### Tuning the lattice parameter a of Hf3TiB4 (Cmmm) through the pressure

The question is at which pressure the lattice parameter a of Hf3TiB4 (Cmmm) reaches 6.656 Å, within 0.007 Å. It is answered by SevenNet-l3i5 calculations in SevenNet. No settings other than 0, 3, 6, 9 and 12 GPa are accessible for the runs.

At 0 GPa, a value of 6.732 Å is found in the first run. Because pressure usually shortens the lattice parameters, a value that is too high indicates on which side the next setting should lie. The setting 3 GPa was taken and yielded 6.694 Å. About 6.0 GPa is obtained as a linear estimate from the last two runs. 6 GPa is the nearest setting available, and 6.659 Å is found there. With this, the target of 6.656 Å is met within the tolerance, and the search is ended.